Screening crystals that contain potassium for a target band gap

Target: a band gap of 2.74 eV, within 0.20 eV, among 13 crystals that contain potassium. Candidates are calculated one at a time with GLLB-SC in GPAW. The calculations use structures relaxed earlier with r2SCAN. Known mean atomic mass for all candidates:

\begin{tabular}{lr}
\hline
candidate & mean atomic mass (u) \\
\hline
Rb2KAsF6 (Fm-3m) & 39.89 \\
KAuCl4 (P2\_1/c) & 62.98 \\
KSb2 (C2/m) & 94.21 \\
K2SeBr6 (Fm-3m) & 70.73 \\
KHf2AsO6 (Amm2) & 56.70 \\
KScHf2O6 (Amm2) & 53.70 \\
K2PbF6 (Fm-3m) & 44.38 \\
KI (CsCl type) & 83.00 \\
K2AgSbF6 (Fm-3m) & 42.18 \\
KSn2I5 (I4/mcm) & 113.88 \\
KTaO3 (R-3) & 53.61 \\
K3Sb (P6\_3/mmc) & 59.76 \\
K2S (antifluorite) & 36.75 \\
\hline
\end{tabular}

Guide for the choice: in earlier results on crystals that contain potassium, those with a higher mean atomic mass mostly had a smaller band gap.

Rb2KAsF6 is calculated first: 7.31 eV.

Above target. KI, whose mean atomic mass is higher at 83.00 u, gives 6.32 eV.

Too high. Next is KSn2I5, with the higher mean atomic mass of 113.88 u, giving 2.63 eV.

This crystal satisfies the search for 2.74 eV. Total: three runs.